We have 10 crystals that contain gallium to choose from. We want one with a minimum direct gap of 2.419 eV, give or take 0.060 eV. Each candidate is calculated in turn with r2SCAN+D3(BJ) in the unnamed code.

The table below lists the volume per atom for every candidate, taken from earlier calculations.

```
candidate   structure  volume per atom (Å³)
GaIn3Se3S          Pm                 27.40
Ga3InSe4       P2_1/m                 25.79
Al2GaB3N6       P-6m2                 12.48
Ga4TeSeS2        P3m1                 24.36
Al3Ga2InP6       P31m                 20.95
YGa3O6             R3                 10.54
AlGa2In3P6         Cm                 22.64
Ga3AlAs4        P-4m2                 22.46
GaN          wurtzite                 11.27
GaInS3            R3c                 19.90
```

We can lean on earlier results for crystals that contain gallium. In those, crystals with a larger volume per atom mostly had a smaller minimum direct gap. The choice follows this trend.

First up is GaIn3Se3S, with a minimum direct gap of 0.970 eV.

The result is too low. We move to a smaller volume per atom and take GaInS3 (19.90 Å³). It gives 1.103 eV.

Too low. The next candidate should have a smaller volume per atom. We choose GaN, whose volume per atom is 11.27 Å³, and get 2.412 eV.

The calculation for GaN gives 2.412 eV, which meets the target. The search took three runs.